We determine the thickness of a film with (10-10) faces at which the density of states near the Fermi level of NiPdSi (P-62m) reaches 0.34 states/eV per atom within 0.01 states/eV per atom, using PBEsol calculations in SIESTA 5.4.2. The structures used here come from relaxations with PBE. Runs are available at 5.3, 10.7, 16 and 21.3 Å and at no intermediate values.

Initially, at 16 Å, the value is 0.30 states/eV per atom.

This is too low, and one run does not indicate the direction, so a second run at 10.7 Å follows. It gives 0.34 states/eV per atom. This lies within the tolerance of the target, so the search ends after two runs.